Search over share of Ni replaced by Fe for a wanted density of Ni3C (R-3c)

This workflow looks for the share of Ni replaced by Fe that brings the density of Ni3C (R-3c) to 8.142 g/cm³, allowing a deviation of 0.040 g/cm³, and answers the question with PBEsol calculations in the unnamed code. The available settings are 0, 33.3, 66.7, 83.3 and 100 %, and runs at any other setting are not possible.

The search begins at 66.7 %, where the calculation gives 7.948 g/cm³. As the result is too low and the direction of change is not yet known, the workflow tries 83.3 % next and obtains 7.865 g/cm³.

The linear estimate from the last two runs is about 28 %. Taking the nearest available setting, 33.3 %, the calculation gives 8.017 g/cm³. The value approached the target but did not reach it, so the next run is made further along, at 0 %, giving 8.236 g/cm³. Because the results for the neighbouring settings 0 % and 33.3 % bracket the target of 8.142 g/cm³ without either lying within the tolerance, no setting is selected. The nearer one is 0 %, which gives 8.236 g/cm³. A straight line through both results meets the target at approximately 14 %.